The question was which of 12 crystals that contain gallium has a band gap of 2.639 eV, within 0.070 eV. I calculated the band gap one candidate at a time with rev-vdW-DF2 in CP2K. These calculations start from structures that had already been relaxed with PBE+D3(BJ).

For guidance I had the mean atomic mass of all candidates already, as in this table.

| candidate | structure | mean atomic mass (u) |
|---|---|---|
| AlGa2B3N6 | P-6 | 23.57 |
| Al2Ga3B3N8 | Pmm2 | 25.48 |
| Ga2In2TeSeS2 | P3 | 79.97 |
| Ga2In2TeSeS2 | P31m | 79.97 |
| GaSe | P-6m2 | 74.35 |
| Ga2SeS | R3m | 62.62 |
| Ga2Ag2Se3S | P3m1 | 78.02 |
| Ga4SeS3 | P-6m2 | 56.76 |
| GaSbTe3 | R3m | 114.86 |
| Ga2SeS | P3m1 | 62.62 |
| GaInS2 | R3m | 62.17 |
| Ga2SeS | P-6m2 | 62.62 |

To choose, I relied on what earlier results show for crystals that contain gallium: where the mean atomic mass is higher, the band gap is mostly smaller. I started with Ga2In2TeSeS2 (P31m), which gave 0.000 eV. The value was below the target. Going to a lower mean atomic mass meant AlGa2B3N6, at 23.57 u, which gave 2.591 eV. This one fits, and the search ended after two runs.